## Screening silicon vacancies by defect formation energy

Which of 13 silicon vacancies has a defect formation energy of 3.44 eV, within 0.50 eV? The defect formation energy is calculated for one candidate at a time, with PBE in the unnamed code.

Below is the outward shift of the neighbours of each candidate, taken from earlier calculations.

| candidate | crystal structure | defect | mean outward shift of neighbours (Å) |
|---|---|---|---|
| Si7Sn | Pmm2 | Si vacancy (site 3 of 5), cell of 31 atoms | −0.03 |
| HfPtSi | half-Heusler | Si vacancy, cell of 23 atoms | 0.07 |
| Si3N4 | I-43d | Si vacancy, cell of 27 atoms | 0.14 |
| Si2GeN4 | Imma | Si vacancy (4-fold site), cell of 55 atoms | 0.21 |
| W2MoSi4Ge2 | Imm2 | Si vacancy (next to 4 Ge, 1 Mo, 1 Si and 4 W), cell of 26 atoms | −0.02 |
| CoNiSi4 | R-3m | Si vacancy (next to 1 Co and 3 Ni), cell of 35 atoms | −0.05 |
| Sr3CaSi8 | R32 | Si vacancy (site 1 of 2), cell of 23 atoms | −0.09 |
| MoSi2 | P6_222 | Si vacancy, cell of 26 atoms | −0.05 |
| HfSiO4 | I4_1/amd | Si vacancy, cell of 35 atoms | 0.08 |
| Ni2SiGe | Pmm2 | Si vacancy, cell of 31 atoms | −0.04 |
| Mg2SiO4 | spinel | Si vacancy, cell of 55 atoms | 0.34 |
| Si10GeC | Cm | Si vacancy (site 3 of 10), cell of 35 atoms | −0.32 |
| SiO2 | C222_1 | Si vacancy, cell of 35 atoms | −0.16 |

Earlier results for silicon vacancies show a trend. Those with a larger outward shift of the neighbours mostly have a higher defect formation energy. This guides the choice.

For the Si vacancy in Sr3CaSi8, the first candidate, the calculation gives 1.10 eV. That is too low. So a crystal with a larger outward shift of the neighbours comes next: the Si vacancy in W2MoSi4Ge2, whose outward shift of the neighbours is −0.02 Å. It gives 2.07 eV. Next comes a linear estimate: an outward shift of the neighbours of about 0.08 Å. That points to the Si vacancy in HfSiO4, whose outward shift of the neighbours is 0.08 Å. It gives 14.79 eV. Above target, so the search turns to a smaller outward shift of the neighbours. The Si vacancy in HfPtSi has 0.07 Å and gives 3.44 eV. That is close enough to 3.44 eV. The search ends after four runs.